Finding the pressure that gives ZnPt2Sn (F-43m) a chosen Fermi velocity

We want to find the pressure at which ZnPt2Sn (F-43m) has a Fermi velocity of 6.998 ×10⁵ m/s, give or take 0.050 ×10⁵ m/s. To get there we run PBEsol calculations in GPAW 26.7.0. The list of possible settings is short: 0, 4, 8, 12 and 16 GPa. Nothing outside that list can be run.

At 0 GPa, our first calculation comes out at 6.848 ×10⁵ m/s.

Starting at the edge of the available settings gave a value below what we want. Nothing lies past that edge, so the search can only continue inward, with 4 GPa. That run gives 7.113 ×10⁵ m/s. We end up with 0 GPa and 4 GPa, two neighbouring settings whose results bracket 6.998 ×10⁵ m/s without either falling within the tolerance. The closer one is 4 GPa, at 7.113 ×10⁵ m/s. A straight line between them crosses the target at about 2.3 GPa.